The aim is to find the biaxial strain in the (001) plane at which GaBAs2 (P-4m2) has a strain normal to the plane of −1.503 %, within 0.200 %. Each run is an MS2 calculation in GPAW. Calculations are limited to -2.4, -1.2, +1.2 and +2.4 %.

Run 1, at −1.2 %: 0.794 %.

Because a crystal that is stretched in a plane usually gets thinner across it, a value that is too high calls for a move toward +2.4 %. That run gives −1.618 %. This matches the target within tolerance. Two runs in total.